Using PBEsol+DMFT in w2dynamics, we calculate the maximum instantaneous d-shell moment of 14 crystals of space group Im-3m one by one until one reaches 0.72 μB, within 0.06 μB. All structures were first relaxed with r2SCAN. Only then were the listed properties calculated, with a different method. The calculations assume a paramagnet at 600 K.

Previous calculations provide the maximum lasting d-shell moment of each candidate. They are listed in the table below.

```
candidate  max. lasting moment of a d shell (μB)
VRh12Sb3                                    0.04
Ti3W5                                       0.15
Pd3Sn7                                      0.00
AlNi4Ge3                                    0.03
V3W5                                        0.07
HfV3Co4                                     0.77
V7Cu                                        0.41
GaNi4Ge3                                    0.04
Nb3W5                                       0.04
Ti3NbAl12                                   0.18
InNi4Ge3                                    0.05
MnGa4Ir3                                    1.66
Ga4CoIr3                                    0.41
MnNi4Ge3                                    3.45
```

Within crystals of space group Im-3m, the maximum instantaneous d-shell moment has mostly been larger where the maximum lasting d-shell moment is larger, according to earlier results. This rule, limited to crystals of space group Im-3m, steers the choice of candidates.

For GaNi4Ge3, the first candidate, the calculated maximum instantaneous d-shell moment is 0.96 μB. Since the result lies above the target, we turn to a crystal with a smaller maximum lasting d-shell moment. This is Pd3Sn7, at 0.00 μB, and it gives 0.72 μB. That is within the tolerance of the target, and this crystal is the one we wanted.